**Finding among crystals of space group I-4 that contain lead a crystal with a given mean nearest-neighbour distance**

This search looks among 10 crystals of space group I-4 that contain lead for one whose mean nearest-neighbour distance equals 2.387 Å, within 0.020 Å. Candidates are calculated one after the other with PET-OMAD-S in UPET.

The following table gives the mean atomic mass of every candidate, which is known in advance.

```
candidate   mean atomic mass (u)
BaMo2PbO8                     55
BaWMoPbO8                     63
SiSnPb2P4                     86
SrMo2PbO8                     51
SrW2PbO8                      66
SiGe4SnPb2                   106
Cu2SnPbTe4                   120
SnPbS4                        76
CaMo2PbO8                     47
CuAgHgPbS4                    88
```

In earlier results for crystals of space group I-4 that contain lead, the mean nearest-neighbour distance mostly rises with the mean atomic mass, so that a higher mean atomic mass goes with a larger mean nearest-neighbour distance. The candidates are chosen accordingly.

The first crystal to be calculated is Cu2SnPbTe4, and the result is 2.660 Å.

Because the value is too high, the search turns to SiGe4SnPb2, which has a lower mean atomic mass (106 u). The calculation gives 2.527 Å.

By a straight line through the two latest results, the target lies near a mean atomic mass of 91 u. So next is CuAgHgPbS4, at 88 u: 2.363 Å.

The search over three runs did not find the crystal it was looking for. Based on the guiding rule and the values obtained, its mean atomic mass should lie between 88 u and 106 u. No untried candidate falls in this window. The value closest to the aim was 2.363 Å, for CuAgHgPbS4.